Finding the pressure that gives Cd3SnTe2S2 (P4/mmm) a chosen density

Target: a density of 6.310 g/cm³ for Cd3SnTe2S2 (P4/mmm), within 0.010 g/cm³. The setting to vary is the pressure. All runs use r2SCAN in the unnamed code. The search is limited to 0, 0.5, 1 and 2 GPa. Runs cannot be made at any other setting.

The first run is at 0.5 GPa. It gives 6.372 g/cm³.

The value so far is too high. It is known that pressure raises the density. The next setting is therefore 0 GPa. It gives 6.316 g/cm³.

With 6.316 g/cm³ at 0 GPa, the target of 6.310 g/cm³ is reached. That took two runs.